This search goes through 14 crystals of space group Pm that contain nickel looking for a longitudinal speed of sound of 5.21 km/s within 0.04 km/s. The longitudinal speed of sound of each candidate comes from a separate PET-OMat-S calculation in UPET 0.3.1.

The table below lists the mean nearest-neighbour distance of each candidate, taken from earlier calculations.

```json
[
  {"candidate": "HfNiRu2Si4", "mean nearest-neighbour distance (Å)": 2.3687},
  {"candidate": "CoNi2PtGe4", "mean nearest-neighbour distance (Å)": 2.3839},
  {"candidate": "TaNi2PtSi4", "mean nearest-neighbour distance (Å)": 2.3508},
  {"candidate": "NiPdPt2Si4", "mean nearest-neighbour distance (Å)": 2.3878},
  {"candidate": "CoNiPdPt", "mean nearest-neighbour distance (Å)": 2.6147},
  {"candidate": "VNi2PtSi4", "mean nearest-neighbour distance (Å)": 2.3314},
  {"candidate": "Ni2PdPtSi2Ge2", "mean nearest-neighbour distance (Å)": 2.3722},
  {"candidate": "FeCoNiPt", "mean nearest-neighbour distance (Å)": 2.5137},
  {"candidate": "Al6Ni4CuPt", "mean nearest-neighbour distance (Å)": 2.5093},
  {"candidate": "ScNbNi2", "mean nearest-neighbour distance (Å)": 2.6246},
  {"candidate": "CoNi3Pt4Si8", "mean nearest-neighbour distance (Å)": 2.3415},
  {"candidate": "NbNi2PtSi4", "mean nearest-neighbour distance (Å)": 2.3527},
  {"candidate": "Zn3Ni3Ge2", "mean nearest-neighbour distance (Å)": 2.5481},
  {"candidate": "Hf2VNiSi4", "mean nearest-neighbour distance (Å)": 2.4396}
]
```

For crystals of space group Pm that contain nickel, earlier calculations suggest that as mean nearest-neighbour distance rises, longitudinal speed of sound tends to fall. The choice of the next candidate follows this trend.

First up is Al6Ni4CuPt. The calculation gives a longitudinal speed of sound of 5.72 km/s. That is too high, so we move to a crystal with a larger mean nearest-neighbour distance: ScNbNi2, at 2.6246 Å. It gives 5.22 km/s. This crystal meets the target within the tolerance. The search took two runs in total.